We seek the pressure at which SeC2S2N2 (Pnma) has a minimum direct gap of 3.53 eV, to within 0.01 eV, and determine it with HSE06+D3(BJ) calculations in the unnamed plane-wave code. We are restricted to the settings 0, 0.5, 1 and 1.5 GPa, since these are the only ones for which calculations can be run.

The search starts at 1 GPa, where the calculation gives 3.47 eV.

The result falls short of the target. One run cannot show the direction, so we try 0.5 GPa as well and obtain 3.53 eV. The target of 3.53 eV is thus met within the tolerance, and the search ends.